Here we search 15 crystals of space group F-43m for a density of states near the Fermi level of 0.190 states/eV per atom, allowing 0.030 states/eV per atom either way. Every calculation is a WC run in Quantum ESPRESSO 7.5, made for one candidate before moving on.

The table below gives the volume per atom of each candidate, taken from earlier calculations.

```
candidate  volume per atom (Å³)
AlCuAgPd                   14.1
KGaHg2                     24.7
LiMgAuSn                   18.2
LiMgPtSn                   16.7
Li2InNi                    14.4
MnCoRuSi                   11.8
Li2InPd                    15.8
AlCoAgIr                   13.8
Li2InPt                    15.6
AlCoCuIr                   12.3
AlCoNiIr                   12.1
Li2InAg                    17.1
CuAgPdSb                   16.5
CuAgPdBi                   17.5
LiMgAgSn                   18.5
```

For crystals of space group F-43m, earlier results indicate that the density of states near the Fermi level is mostly lower where the volume per atom is larger. We let this steer the search.

1. For the first candidate, AlCoCuIr, we obtain a density of states near the Fermi level of 1.011 states/eV per atom.
2. Since the value is too high, we choose LiMgAgSn, with a larger volume per atom of 18.5 Å³, and obtain 0.191 states/eV per atom.

This is the crystal that meets the target of 0.190 states/eV per atom, and we stop after two runs.